**Search over biaxial strain in the (100) plane for a target density in WMoO6 (Imma)**

The objective was a density of 5.813 g/cm³ (tolerance 0.008 g/cm³) for WMoO6 (Imma), adjusted through the biaxial strain in the (100) plane. Runs were done in SIESTA 5.4.2 with LDA. The calculations could be set up at -0.5, 0, +0.5 and +1 % and at no other settings.

The search started at 0 %, which gave 5.762 g/cm³.

Because stretching a crystal usually lowers its density, and because the value so far was too low, the search continued with −0.5 %. This run gave 5.815 g/cm³.

The result met the target of 5.813 g/cm³ within the tolerance, so no further runs were made.

Interpolation between the runs placed the exact value of 5.813 g/cm³ at about −0.481 %.